I looked for the biaxial strain in the (0001) plane that brings the mean nearest-neighbour distance of HfTiSi2C4 (P3m1) to 1.950 Å, within 0.002 Å, using PBE in VASP. Keep in mind that runs are only possible at -3, -1.5, 0, +1.5 and +3 %, so the answer has to be one of those settings.

The first setting tried is 0 %, which gives 1.959 Å. The current value is too high, and stretching a crystal usually moves its atoms apart. That makes -1.5 % the sensible next step. It gave 1.950 Å. This one is inside the tolerance, which ends the search.